At which share of O replaced by N does the lattice parameter a of MgZn2CdO4 (Pm) reach 5.45 Å, within 0.01 Å? We answer this with PET-OMat-S calculations in UPET 0.3.1. We can only run the calculations at 0, 6.25, 12.5 and 25 %.

First setting: 0 %. Result: 5.40 Å.
The value from the first run, made at the extreme setting, is too low. With only one direction left, we take 6.25 % next. The result is 5.42 Å.
From the last two runs, a linear estimate points to 15.6 %. Rounding to the nearest available setting, we run at 12.5 % and obtain 5.47 Å.
The target of 5.45 Å lies between the results for 6.25 % and 12.5 %, which are neighbouring settings, but neither result is within the tolerance. The closest is 12.5 %, with 5.47 Å. A straight line between the two results reaches the target at about 10.0 %.